Finding the biaxial strain in the (001) plane at which In2CdO4 (spinel) reaches a chosen density

To see at which biaxial strain in the (001) plane In2CdO4 (spinel) attains a density of 6.54 g/cm³, within 0.01 g/cm³, we run a sequence of calculations with PBE in VASP. The calculations are limited to a fixed set of settings, namely 0, +0.8, +1.6 and +2.4 %, and no values in between are available.

We begin at 0 % and obtain 6.64 g/cm³.

The value so far is too high. Since stretching a crystal usually lowers its density, the next setting should lie on the side this indicates, and so we take +0.8 %, which gives 6.60 g/cm³.

That moved toward the target without reaching it. The next run is further on, at +1.6 %, and gives 6.57 g/cm³.

A linear estimate from the last two runs puts the target at roughly +2.40 %. The nearest setting is +2.4 %, which gives 6.53 g/cm³.

With this the target of 6.54 g/cm³ is reached within the tolerance, and the search ends after four runs.